**How a crystal with a target bulk modulus is picked out from crystals of three elements**

Among 8 crystals of three elements, the one with a bulk modulus of 149.6 GPa is to be found, to within 5.0 GPa. The candidates are calculated one at a time in SevenNet with SevenNet-l3i5.

The volume per atom of each candidate is known from earlier calculations and is listed in the following table.

```
candidate              volume per atom (Å³)
HfTi2C3 (C2/m)                       11.027
VAlFe2 (Heusler)                     11.621
TaCrN2 (P-3m1)                        9.689
CeGa2Ir2 (I4/mmm)                    18.526
In7As3P4 (R3m)                       27.767
MnPtSb (half-Heusler)                20.178
GaInN2 (P3m1)                        13.880
TiSiO4 (F-43m)                       20.991
```

From earlier results it is known that, for crystals of three elements, the bulk modulus is mostly lower when the volume per atom is larger. This rule, which is limited to crystals of three elements, is followed here. The first candidate is CeGa2Ir2, for which a bulk modulus of 124.1 GPa is obtained. The value is too low. The next candidate is therefore GaInN2, whose volume per atom of 13.880 Å³ is smaller, and 140.8 GPa is found for it. A straight line through the last two results puts the target at a volume per atom of about 11.432 Å³. Of the remaining candidates, VAlFe2 comes nearest, with 11.621 Å³, and gives 215.3 GPa. The search ends without a match. From the results obtained so far and the rule used to guide the search, the wanted crystal is expected to have a volume per atom between 11.621 Å³ and 13.880 Å³, but none of the untried candidates falls in that range. The closest result, 140.8 GPa, was obtained for GaInN2.